For 11 crystals of space group R3m, the question is which one reaches a volume per atom of 23.6 Å³ within 0.8 Å³. One candidate after another is calculated with PET-MAD-S 1.6, using UPET 0.3.1.

The mean atomic mass is already known for every candidate and is listed below.

```
candidate	mean atomic mass (u)
BiSbTe3	142.71
Si4GeSn3	67.64
Al4GaSbAs4	59.91
SiGe	50.36
Na2Zr3Cl8	46.40
Rb2Li2AsBr	56.61
SbTe3	126.14
SrTiO3	36.70
Ca2ClF3	28.77
Cd3PbSe4	107.54
ZnSiN2	30.37
```

Guided by earlier results for crystals of space group R3m, in which a higher mean atomic mass mostly came with a larger volume per atom, the search picks its candidates accordingly.

1. Calculation begins with BiSbTe3, which gives 32.4 Å³.
2. Because the last result is too high, Cd3PbSe4 is chosen next for its lower mean atomic mass, 107.54 u. It yields 31.2 Å³.
3. This is too high, so a crystal with a lower mean atomic mass comes next: Al4GaSbAs4, whose mean atomic mass is 59.91 u. It gives 24.1 Å³.

In total three runs were needed to find the crystal that was looked for.